Screening point defects in crystals that contain tin for change in volume per atom

Calculations with PBE+D3(BJ) in VASP 6.6.1, done one candidate at a time, are used to find which of 11 point defects in crystals that contain tin has a change in volume per atom of -1.4 % within 0.1 %. Earlier calculations give the distance to the site's neighbours of each candidate, as listed below.

```
candidate  crystal structure                                                              defect  mean distance to neighbours (Å)
Sn2SeS3                 P3m1                                                            12.5% Al                            2.528
NbSnSe2S2               P3m1                                          Sb-doped, cell of 24 atoms                            2.848
SnPb2I6                P-3m1                                          Te-doped, cell of 36 atoms                            3.112
WSnSeS3                 P3m1  Bi-doped, −1% biaxial strain in the (0001) plane, cell of 24 atoms                            2.887
Sn4Se3S5                  Pm                                          Cl-doped, cell of 24 atoms                            2.781
PtSnSe3S                P3m1                                          As-doped, cell of 24 atoms                            2.697
ZrSnS4                  P3m1                                                            12.5% As                            2.823
ZrSnTe4                P-3m1                                          Nb-doped, cell of 24 atoms                            2.786
Sn3SeS5                 P3m1                                                               5% Sb                            2.978
ZrSnSe2S2                 Pm                                           P-doped, cell of 24 atoms                            2.637
NbSnS4                 P-3m1                                                            6.25% Sb                            2.854
```

In earlier results for point defects in crystals that contain tin, crystals whose distance to the site's neighbours is larger mostly had a larger change in volume per atom. The search follows this rule within the family.

1. A first calculation, for P-doped ZrSnSe2S2, yields -1.6 %.
2. The value is below the target. A candidate with a larger distance to the site's neighbours, As-doped PtSnSe3S at 2.697 Å, gives -1.5 %.

The search ends here, since this crystal meets the target of -1.4 %.